Which strain along the line at right angles to a shortest lattice vector under uniaxial stress gives WMoSe4 (single layer) a minimum direct gap of 1.524 eV, within 0.006 eV, is the question here, and calculations with PBEsol in GPAW settle it. Runs are available at 0, +1.2, +2.4 and +3.6 % and at no other settings.

The first run, at 0 %, gives 1.548 eV. With the first run at the edge of the range and its value too high, every remaining candidate lies on one side. The search turns to +1.2 % and obtains 1.520 eV. The value now falls within the tolerance, which ends the search after two runs. From an interpolation between the runs, exactly 1.524 eV falls at about +1.03 %.